To find which of 12 crystals that contain lithium had a mean nearest-neighbour distance of 2.458 Å (tolerance 0.040 Å), I calculated the mean nearest-neighbour distance candidate by candidate using VASP with PBEsol.

Each candidate's mean atomic mass was known in advance and is given here.

| candidate | structure | mean atomic mass (u) |
|---|---|---|
| LiBiF6 | R-3 | 41.2 |
| Na3Li3Sb2 | P-6m2 | 41.7 |
| LiIn3O2 | R-3m | 63.9 |
| LiScI2N2 | P2_1/c | 55.6 |
| Li2Cu2NCl | Immm | 31.7 |
| Li2TlCd | F-43m | 82.7 |
| Li4MgGeO4 | C2/m | 18.9 |
| LiCu4Sb2P | P4/mmm | 67.0 |
| Li7TiO6 | R3 | 13.7 |
| LiAlO2 | P6_3/mmc | 16.5 |
| Li4BrCl3 | C2/m | 26.8 |
| Li4BrN | P-43m | 20.3 |

Earlier results for crystals that contain lithium showed that those with a higher mean atomic mass mostly had a larger mean nearest-neighbour distance, so I used that to guide the choice. I started with LiAlO2, which gave 1.799 Å. That was too low, so I took a crystal with a higher mean atomic mass next: LiScI2N2, with a mean atomic mass of 55.6 u. It gave 2.114 Å. Too low, so I moved to a higher mean atomic mass and tried Li2TlCd, whose mean atomic mass is 82.7 u. The result was 2.919 Å. From a linear estimate based on the last two results, the target corresponded to a mean atomic mass of roughly 67.2 u. The closest remaining candidate was LiCu4Sb2P, at 67.0 u, which gave 2.433 Å. That was within the tolerance of the target, so this crystal was the one I was looking for.